At which pressure does the volume per atom of CsPbI2Br (P4/mmm) reach 45.717 Å³, within 0.400 Å³? You answer this with PET-MAD-S 1.6 calculations in UPET. You can run the calculation only at 0, 1, 2 and 4 GPa.

Run one uses 4 GPa and returns 40.783 Å³. The current value is too low. From physics we know that pressure lowers the volume per atom, so 2 GPa is the sensible next choice. It yields 43.570 Å³. A straight line through the two latest points meets the target at roughly 0.5 GPa. At 0 GPa, the nearest setting, the result is 47.834 Å³. From a linear estimate, the target lies at about 1.0 GPa. You run the nearest setting, 1 GPa, which gives 45.448 Å³. With this result the search is complete.